Search over 15 films with (100) faces for an ionisation energy of 6.021 eV within 0.100 eV. Method: PBE in GPAW, one candidate per run. Before these calculations, the structures were relaxed using PBEsol.

Each candidate's band gap, taken from earlier calculations, is listed below.

| candidate | crystal structure | film | band gap (eV) |
|---|---|---|---|
| Te8Se(100) | C2 | 14.8 Å | 0.5 |
| TiGeO4(100) | Cmmm | 9.6 Å | 1.1 |
| Ga3AsP2(100) | Imm2 | 7.8 Å | 1.2 |
| AlGa2As2P(100) | I-4m2 | 5.9 Å | 0.3 |
| In2TeS(100) | Pmn2_1 | 8.4 Å | 0.9 |
| Ta2O5(100) | Pmmn | 5.8 Å | 2.1 |
| GeO2(100) | P4_12_12 | 9.9 Å | 3.3 |
| GaAlN2(100) | Pmn2_1 | 9.4 Å | 2.5 |
| AlIn2As3(100) | I-4m2 | 8.4 Å | 1.0 |
| LiZnPS4(100) | I-4 | 11.4 Å | 2.7 |
| SnPb3Te2Se2(100) | C2/m | 21.6 Å | 0.2 |
| AlIn4Sb5(100) | Imm2 | 4.6 Å | 1.2 |
| CdSO4(100) | Pmn2_1 | 16.3 Å | 2.9 |
| GaInP2(100) | Pmn2_1 | 8.0 Å | 1.8 |
| Si5Ge(100) | I-4m2 | 3.9 Å, H-capped | 2.2 |

The choice is guided by earlier results for films with (100) faces: a larger band gap mostly means a higher ionisation energy.

1. First: GaInP2(100), giving 5.466 eV.
2. Too low. Next is Si5Ge(100), whose band gap is larger (2.2 eV). Result: 4.991 eV.
3. The result for Si5Ge(100) moved away from the target, against the rule of thumb, so band gap is not all that counts. The search continues. With the result too low, a larger band gap was called for, and CdSO4(100) (2.9 eV) came next, giving 7.457 eV.
4. By a straight line through the last two results, the target lies at a band gap of about 2.5 eV, so GaAlN2(100) (2.5 eV) is next: 5.872 eV.
5. Linear estimate from the last two results: band gap about 2.5 eV. Closest remaining: LiZnPS4(100) at 2.7 eV, result 6.057 eV.

The result meets 6.021 eV within the tolerance, and this crystal is the one looked for.